## Crystals of four elements and their Debye temperatures: finding the one we needed

The question was which of 13 crystals of four elements had a Debye temperature of 993 K, within 20 K. We calculated the Debye temperature one candidate at a time, with MACE-MPA-0 in MACE 0.3.16.

Earlier calculations had already given us the volume per atom of all the candidates. They are listed here.

| candidate | structure | volume per atom (Å³) |
|---|---|---|
| NbVBC | R3m | 10.6 |
| MgCd5Se3S3 | Pm | 27.7 |
| SrCaCu2O4 | P4/mmm | 12.8 |
| Hf4Cu3SnO12 | Im-3 | 11.9 |
| Sr3Ti2RuO9 | P4/mmm | 12.4 |
| MnFe2Ni7Ru2 | Pmmm | 11.8 |
| Cd4Te2SeS | P3m1 | 32.4 |
| MgZn3TeS3 | Amm2 | 23.1 |
| Cs3Rb3Br2O2 | Fmmm | 37.1 |
| Al2B4PN5 | C222 | 8.5 |
| AlGaSbP | R3m | 25.2 |
| Co5Ru2Si2Ge2 | P3m1 | 12.8 |
| La8Se3S5O4 | P1 | 23.5 |

Earlier work on crystals of four elements had shown that a larger volume per atom mostly meant a lower Debye temperature, so we chose accordingly.

First up was Cd4Te2SeS. Its Debye temperature was 167 K.

The value was too low. Next came Al2B4PN5, a crystal with a smaller volume per atom (8.5 Å³), and it gave 983 K.

This was the crystal we wanted, so we stopped there.